The aim is to find the strain along [1-100] under uniaxial stress at which Ru11Mo (R32) has a density of 11.96 g/cm³, within 0.01 g/cm³. Method: PBE in Quantum ESPRESSO. The available settings are -1, -0.5, 0, +0.5 and +1 %, and no others can be run.

First run: 0 %, result 12.02 g/cm³.

So far the result is too high. Because stretching a crystal usually lowers its density, the search moves to +1 %, which gives 11.96 g/cm³. This is within the tolerance of the target, so the search ends.